Task: tune the thickness of a film with (10-10) faces until ZnSe (wurtzite) has a mean nearest-neighbour distance of 2.3692 Å, within 0.0009 Å. All runs are PBEsol in GPAW. The available settings are limited to 3.4, 6.9, 10.3 and 13.8 Å, and the answer must be sought among these.

First run at 10.3 Å: 2.3898 Å. Too high so far. To see which direction helps, a second run at 13.8 Å: 2.4015 Å. The last step went the wrong way, so next is 6.9 Å, on the other side. It gives 2.3693 Å. That is within the tolerance, so the search stops here after three runs.